Finding the pressure that gives Al2PN (P3m1) a chosen mean nearest-neighbour distance

For Al2PN (P3m1), we look for the pressure that gives a mean nearest-neighbour distance of 1.9869 Å (within 0.0030 Å). Calculations with PET-OMAD-S+D3(BJ) in UPET 0.3.1 will tell us. Keep in mind that we cannot pick any setting we like. Runs exist for 0, 5, 10, 15 and 20 GPa and nothing else.

We start at 5 GPa. The result is 2.0177 Å. We are too high at the moment. Recall that pressure usually brings the atoms closer together. This points us to 15 GPa, which gives 1.9878 Å. The result lies within the tolerance. The search is over after two runs.